Question: which of the 9 films that contain copper has a surface energy of 2.0 J/m², within 0.1 J/m²? The surface energy is calculated with EAM in LAMMPS 22 Jul 2025, one candidate at a time. The table lists the mean nearest-neighbour distance of each candidate as obtained in earlier calculations.

```json
[
  {"candidate": "Al2Cu3(001)", "crystal structure": "C2/m", "film": "4.3 Å", "mean nearest-neighbour distance (Å)": 2.4812},
  {"candidate": "Al3CuAg(11-20)", "crystal structure": "P3m1", "film": "4.3 Å", "mean nearest-neighbour distance (Å)": 2.6075},
  {"candidate": "ZrAlCu2(110)", "crystal structure": "Heusler", "film": "8.7 Å", "mean nearest-neighbour distance (Å)": 2.6702},
  {"candidate": "Al4NiCu2(11-20)", "crystal structure": "R3m", "film": "4.1 Å", "mean nearest-neighbour distance (Å)": 2.5809},
  {"candidate": "CoCu(11-20)", "crystal structure": "R-3m", "film": "5.0 Å", "mean nearest-neighbour distance (Å)": 2.4679},
  {"candidate": "Al7Cu(11-20)", "crystal structure": "R-3m", "film": "5.7 Å", "mean nearest-neighbour distance (Å)": 2.6971},
  {"candidate": "Cu2Au(11-20)", "crystal structure": "CdI2 type", "film": "4.1 Å", "mean nearest-neighbour distance (Å)": 2.5013},
  {"candidate": "NiCu4(001)", "crystal structure": "C2/m", "film": "10.9 Å", "mean nearest-neighbour distance (Å)": 2.5070},
  {"candidate": "Ni2Cu3(001)", "crystal structure": "Immm", "film": "12.7 Å", "mean nearest-neighbour distance (Å)": 2.5044}
]
```

In earlier results for films that contain copper, the surface energy is mostly lower where the mean nearest-neighbour distance is larger. This is used to select among the candidates.

Starting with ZrAlCu2(110), the surface energy comes out as 1.6 J/m². Since the last result is too low, the next candidate has a smaller mean nearest-neighbour distance: Al4NiCu2(11-20), at 2.5809 Å, giving 1.4 J/m². Against the rule of thumb, Al4NiCu2(11-20) moved the result away from the target. Mean nearest-neighbour distance alone does not decide, and the search goes on. Since the last result is too low, the next candidate has a smaller mean nearest-neighbour distance: Cu2Au(11-20), at 2.5013 Å, giving 1.7 J/m². Too low. Next candidate, smaller in mean nearest-neighbour distance: CoCu(11-20) (2.4679 Å), with 2.0 J/m². The target is 2.0 J/m², and this crystal meets it. Total: four runs.